**Finding the share of Pb replaced by Ge that gives MgHgPb2As4 (I-4) a chosen lattice parameter c**

For MgHgPb2As4 (I-4), we look for the share of Pb replaced by Ge at which the lattice parameter c equals 6.15 Å within 0.01 Å. Each run uses r2SCAN in VASP. The calculations cover only the settings 0, 25, 50, 75 and 100 %.

We start the search at 0 %, which gives 6.20 Å.
With the first run at the outermost setting and its value too high, all remaining settings lie on a single side. The calculation therefore continues with 50 %, which yields 6.09 Å.
Drawing a straight line through the last two results, we expect the target at about 23 %. The nearest setting we can use is 25 %, which yields 6.15 Å.
The value falls within the tolerance, which concludes the search.